LDA calculations in CP2K 2026.2, done one candidate at a time, are used to find which of 12 crystals of two elements has a mean nearest-neighbour distance within 0.030 Å of 1.991 Å. The mean atomic mass of each candidate is already known and is listed below.

```
candidate	mean atomic mass (u)
CdTe (rock salt)	120.0
Si4C (R-3m)	24.9
InN (P-6m2)	64.4
Ti2O3 (R-3c)	28.7
MoS2 (R3m)	53.4
HgSe (wurtzite)	139.8
SiGe (P6_3mc)	50.4
Ni3S2 (R32)	48.0
CaO2 (I4_1/amd)	24.0
Ni2Si (P6_3/mmc)	48.5
MnFe3 (C2/m)	55.6
Si7C (I-42m)	26.1
```

Among crystals of two elements, a higher mean atomic mass has mostly gone with a larger mean nearest-neighbour distance in earlier results. This guides which candidate to try next.

Starting with Ni3S2, we obtain 2.191 Å.

This is too high, so we move to a crystal with a lower mean atomic mass: CaO2, with 24.0 u. It gives 1.993 Å.

With this result inside the tolerance, the search stops here, after two runs.